Which biaxial strain in the (0001) plane gives NaScO2 (R-3m) a mean nearest-neighbour distance of 2.258 Å, within 0.002 Å, is determined here by calculations with rev-vdW-DF2 in CP2K 2026.2. Runs could be performed at 0, +1.5, +3 and +4.5 % and at no other settings.

Starting at 0 %, the value obtained is 2.208 Å. The value so far was too low. Since stretching a crystal usually moves its atoms apart, the next run moved to +1.5 %, which gave 2.224 Å. The last two runs, joined by a straight line, point to about +4.7 %. The closest available setting, +4.5 %, gives 2.258 Å. That result is within the tolerance, and no further runs were needed.